Which of 11 films with (100) faces had an ionisation energy of 4.753 eV, within 0.100 eV? To find out, we calculated the ionisation energy of one candidate at a time, using r2SCAN in GPAW. Earlier calculations had given us the band gap for each candidate. The table below lists them.

| candidate | crystal structure | film | band gap (eV) |
|---|---|---|---|
| SnO2(100) | Pbcn | 9.5 Å | 1.7 |
| Cu2GeTeS2(100) | Imm2 | 3.9 Å | 0.7 |
| CdHgS2(100) | Pmn2_1 | 6.3 Å | 2.0 |
| Al2PN(100) | P-4m2 | 5.3 Å | 0.5 |
| NaBF4(100) | Cmcm | 10.2 Å | 8.9 |
| HfO2(100) | P4_2/nmc | 3.5 Å | 4.4 |
| Ga3Sb2As(100) | I-4m2 | 6.3 Å | 0.2 |
| CsBaI3(100) | Pnma | 9.1 Å | 4.1 |
| NbVBi2O8(100) | I-4m2 | 11.1 Å | 2.8 |
| HfTiO4(100) | Pmma | 5.8 Å | 2.7 |
| AlGa4Sb5(100) | Imm2 | 6.6 Å | 0.3 |

From earlier results we knew that, for films with (100) faces, the ionisation energy mostly rose with the band gap. So when we needed a higher ionisation energy, we looked at candidates with a larger band gap.

We started with CdHgS2(100). Its ionisation energy was 6.158 eV. This was too high, so next we chose a crystal with a smaller band gap: AlGa4Sb5(100), whose band gap is 0.3 eV. It gave 4.897 eV. Since the value was too high, the next candidate needed a smaller band gap. We took Ga3Sb2As(100) (0.2 eV), which gave 4.851 eV. That was close enough, and we had found the crystal we were after.